A density of 4.3 g/cm³, within 0.2 g/cm³, is to be found among 9 crystals of four elements. Calculations with PBEsol in VASP are carried out for one candidate at a time. The candidates are listed below together with their mean atomic mass, which is already known.

| candidate | structure | mean atomic mass (u) |
|---|---|---|
| Zn3Pd3GeSn | Pm | 88.34 |
| Zn3Cd3SeS5 | P3m1 | 64.39 |
| ZrTi2CoSi4 | Pm | 44.78 |
| Ba2CuHgO4 | P4/mmm | 75.35 |
| BaSrV2O6 | P4/mmm | 42.28 |
| Pb4TeSe2S | I4/mmm | 143.30 |
| Hf6NbVN8 | P2/m | 82.93 |
| Mg2SiSnO6 | Cm | 29.14 |
| Ba2YRuO6 | Fm-3m | 56.06 |

Earlier results for crystals of four elements show that those with a higher mean atomic mass mostly have a higher density. This is used to guide the choice of candidates.

The calculation is first performed for Hf6NbVN8, yielding a density of 12.6 g/cm³. Since the value exceeds the target, a candidate with a lower mean atomic mass is chosen, namely Mg2SiSnO6 (29.14 u). The calculation yields 4.2 g/cm³. This crystal is therefore the one that was sought, and the search ends.